This search aimed to find, among 8 crystals that contain tungsten, one whose maximum zone-centre phonon frequency without LO shift came within 20 cm⁻¹ of 430 cm⁻¹. Each candidate was calculated in turn with r2SCAN using the unnamed code.

For each candidate, the mean nearest-neighbour distance from earlier calculations is collected in the table below.

<table>
<tr><th>candidate</th><th>structure</th><th>mean nearest-neighbour distance (Å)</th></tr>
<tr><td>Nb2W2C3</td><td>I4/mmm</td><td>2.14</td></tr>
<tr><td>W2SiB</td><td>P-6m2</td><td>2.34</td></tr>
<tr><td>WMo</td><td>CsCl type</td><td>2.74</td></tr>
<tr><td>AgIrW2</td><td>Pmm2</td><td>2.76</td></tr>
<tr><td>W2SiGe</td><td>P-6m2</td><td>2.52</td></tr>
<tr><td>HfWSi</td><td>P3m1</td><td>2.54</td></tr>
<tr><td>VW3</td><td>Cmmm</td><td>2.66</td></tr>
<tr><td>WMoC</td><td>Pmn2_1</td><td>2.11</td></tr>
</table>

Earlier results for crystals that contain tungsten showed that those with a larger mean nearest-neighbour distance mostly had a lower maximum zone-centre phonon frequency without LO shift, and this guided the choice of candidates. The first candidate was WMoC, whose maximum zone-centre phonon frequency without LO shift came out as 692 cm⁻¹. Since the result was too high, the next candidate was chosen with a larger mean nearest-neighbour distance. This was W2SiB (2.34 Å), which gave 689 cm⁻¹. The result was too high. A candidate with a larger mean nearest-neighbour distance was therefore chosen, VW3 at 2.66 Å, and it gave 273 cm⁻¹. Based on a linear estimate from the last two results, the target corresponded to a mean nearest-neighbour distance of about 2.54 Å. Next came HfWSi, the nearest remaining candidate (2.54 Å), which gave 433 cm⁻¹. The search therefore ended with this crystal, which came within the tolerance of the target.